The aim is to find the share of Mg replaced by Zn at which the band gap of Mg2SeS (I-42d) comes to 2.25 eV, within 0.07 eV, using r2SCAN calculations in the unnamed code. The accessible settings are limited to 0, 25, 50, 75 and 100 %, and no intermediate values can be run.

The first run, at 50 %, gives 2.92 eV.

Too high so far. With only one run the direction is unknown, so 100 % is tried next and gives 2.24 eV.

That result lies within the tolerance, so the search stops here after two runs.